# Crystals that contain sulfur: search by band gap

This search goes through 9 crystals that contain sulfur until one reaches a band gap of 0.60 eV within 0.04 eV. Calculations use LDA in Quantum ESPRESSO, one candidate at a time. The table below lists the known mean atomic mass for every candidate.

| candidate | structure | mean atomic mass (u) |
|---|---|---|
| Sr2ZrHfS5O | Cm | 62.13 |
| MoTeS | R3m | 85.20 |
| HfGeS | P4/nmm | 94.39 |
| Hg2SeS | R-3m | 128.05 |
| CaZnSeS | P3m1 | 54.12 |
| FeAsS | P2_1/c | 54.28 |
| ScInCS | P3m1 | 50.96 |
| HgPbSeS | R3m | 129.71 |
| TaWTeS3 | P3m1 | 98.09 |

For crystals that contain sulfur, earlier results link a higher mean atomic mass to a smaller band gap in most cases. This trend guides which candidate is tried next. For ScInCS, the first candidate, the calculated band gap is 0.92 eV. Above the target, so the search turns to a higher mean atomic mass. Sr2ZrHfS5O, at 62.13 u, yields 0.49 eV. A straight line through the last two results puts the target at a mean atomic mass of about 59.27 u. Of the remaining candidates, FeAsS comes nearest (54.28 u) and gives 0.82 eV. No untried candidate has a mean atomic mass between 54.28 u and 62.13 u, which is where the results and the search rule place the wanted crystal. The search therefore stops after three runs. Of all results, the one for Sr2ZrHfS5O came closest, at 0.49 eV.